### Finding the isotropic strain that gives BeSe (zinc blende) the wanted width of the top valence band

For BeSe (zinc blende), I searched for the isotropic strain that gives a width of the top valence band of 3.45 eV, within 0.02 eV. The runs used PBEsol in the unnamed code. I can only run it at -2, -1.5, -0.5 and 0 %.

At 0 %, the first result is 3.37 eV. Since the first run already used a setting at the end of the range, there was nowhere to go but back. Its value had been too low. I moved to −0.5 %. That run gives 3.45 eV. That is close enough to the target of 3.45 eV, and I stopped there.